## Matching a required effective hole mass within a set of crystals of space group P2 that contain oxygen

Let us find, among 10 crystals of space group P2 that contain oxygen, one whose effective hole mass is 2.48 mₑ within 0.05 mₑ. We calculate the candidates one by one with PBE in CP2K.

For each candidate, the minimum direct gap is known from earlier calculations and is shown in the table.

```
candidate   minimum direct gap (eV)
Zr3HfO8                        4.30
AlCuMo2O8                      0.63
HfSiGePbO8                     1.13
TaAl2PO8                       3.43
LuTa2AlO8                      3.83
LaYTaNbO8                      3.71
MgCdW2O8                       3.17
LaLuTa2O8                      4.22
LuYTa2O8                       4.41
YScTa2O8                       4.24
```

For crystals of space group P2 that contain oxygen, earlier results show the minimum direct gap and the effective hole mass mostly rising together, so a larger minimum direct gap suggests a larger effective hole mass. That guides our choice.

We start with AlCuMo2O8, which gives 1.62 mₑ.

This is too low, so a crystal with a larger minimum direct gap is chosen next: HfSiGePbO8, with a minimum direct gap of 1.13 eV. It gives 1.12 mₑ.

The result for HfSiGePbO8 moved away from the target, against the rule of thumb. So the minimum direct gap is not all that counts here. Since the result is too low, TaAl2PO8 comes next. Its minimum direct gap of 3.43 eV is larger. The calculation gives 1.74 mₑ.

Being below the target, the result points to a larger minimum direct gap. For LuYTa2O8 (minimum direct gap 4.41 eV), the calculation gave 2.46 mₑ.

That matches the target of 2.48 mₑ, so the search ends with this crystal.